It is to be determined at which strain along [110] under uniaxial stress a uniaxial stress of -2.8 GPa ± 0.3 GPa is obtained for AlSb (zinc blende). rSCAN calculations are run in VASP for this. Runs can be performed at the following settings only: -3, -1.5, +1.5 and +3 %.

A starting run at +3 % yields 2.4 GPa. Because more stretching needs more tensile stress, a value that is too high indicates on which side the next setting should lie. The setting -1.5 % was taken and yielded -1.3 GPa. A straight line through the last two runs reaches the target at about -3.3 %. The nearest available setting, -3 %, gives -2.7 GPa. The result lies close enough to the target, and no further runs are needed. In total, three runs were made.

All runs described above are listed in the table below, in the order in which they were carried out.

| strain (%) | uniaxial stress (GPa) |
|---|---|
| 3 | 2.4 |
| -1.5 | -1.3 |
| -3 | -2.7 |